### Searching films that contain phosphorus for a wanted work function

We want to find which of 15 films that contain phosphorus has a work function of 5.311 eV, within 0.040 eV. We calculate the work function for one candidate at a time with PBEsol in GPAW 26.7.0.

Each candidate's mean nearest-neighbour distance is known from earlier calculations. The values are as follows.

| candidate | crystal structure | film | mean nearest-neighbour distance (Å) |
|---|---|---|---|
| TaNbP2(010) | Pmm2 | 8.3 Å | 2.4597 |
| Co2AsP(010) | Pmn2_1 | 10.4 Å | 2.2378 |
| NiSi2P3(100) | Imm2 | 10.5 Å | 2.2173 |
| CuP2(001) | P2_1/c | 3.4 Å | 2.1734 |
| CsMnP(100) | P4/nmm | 7.6 Å | 2.6230 |
| In2BAsP2(100) | I-4m2 | 7.6 Å | 2.2763 |
| MoP(10-10) | NiAs type | 8.3 Å | 2.3746 |
| Ru3AsP2(100) | – | 8 Å, As at the surface | 2.3573 |
| SnP(100) | I4mm | 9.5 Å | 2.6000 |
| Nb2AsP(010) | Pc | 4.8 Å | 2.5089 |
| AlIn2Sb2P(010) | Imm2 | 6.6 Å | 2.6218 |
| SrPbP(001) | – | 9 Å, Pb at the surface | 2.6858 |
| TaAsP(100) | C2/m | 4.0 Å | 2.5114 |
| InBP2(11-20) | P3m1 | 5.4 Å | 2.0831 |
| In2AsP(11-20) | R-3m | 5.9 Å | 2.7045 |

The choice follows a trend from earlier results. In films that contain phosphorus, the work function is mostly smaller when the mean nearest-neighbour distance is larger. We begin the search with TaAsP(100). Its work function comes out as 5.192 eV. The value falls short of the target. We therefore try TaNbP2(010), which has a smaller mean nearest-neighbour distance of 2.4597 Å, and obtain 4.799 eV. Instead of approaching the target, the result for TaNbP2(010) moves away from it. So the mean nearest-neighbour distance is only part of the picture, and we carry on. With the result below the target, we turn to a smaller mean nearest-neighbour distance. The candidate In2BAsP2(100) has a mean nearest-neighbour distance of 2.2763 Å and gives 4.591 eV. The rule of thumb fails for In2BAsP2(100), whose result lies further from the target. Clearly the mean nearest-neighbour distance does not tell the whole story, and the search goes on. To raise the result, we look for a crystal with a smaller mean nearest-neighbour distance. CuP2(001), at 2.1734 Å, gives 5.274 eV. The result falls within the tolerance, so this is the crystal the search is after.